Setting the density of W5MoN6 (Imm2) with the biaxial strain in the (001) plane: a worked example

Our task concerns W5MoN6 (Imm2). We look for the biaxial strain in the (001) plane at which its density is 14.033 g/cm³, within 0.050 g/cm³. The calculations use r2SCAN and run in VASP. Only the following settings can be chosen for a run: 0, +1.5, +3 and +4.5 %.

We begin at 0 %. The first run gives 14.660 g/cm³. The current value is too high. Here the physics helps, since stretching a crystal usually lowers its density. The next setting is therefore +1.5 %. It gives 14.354 g/cm³. A linear estimate from the last two runs points to about +3.1 %. We cannot use that exact value. The closest setting is +3 %, and it gives 14.047 g/cm³. This result is within the tolerance. No more runs are needed.